The task here is to find the biaxial strain in the (001) plane at which the density of FeNi (P4/mmm) comes to 8.383 g/cm³, within 0.009 g/cm³. We answer it by calculation with PBE in VASP. For this question the available settings are -1, -0.5, 0, +0.5 and +1 %, and the answer must be drawn from among them.

The search starts at 0 %, where the calculation gives 8.426 g/cm³. It helps here to recall that stretching a crystal usually lowers its density. The value obtained so far is too high, so the next run uses +0.5 %, on the side this indicates, and yields 8.384 g/cm³. This is close enough to the target, and no further run is needed.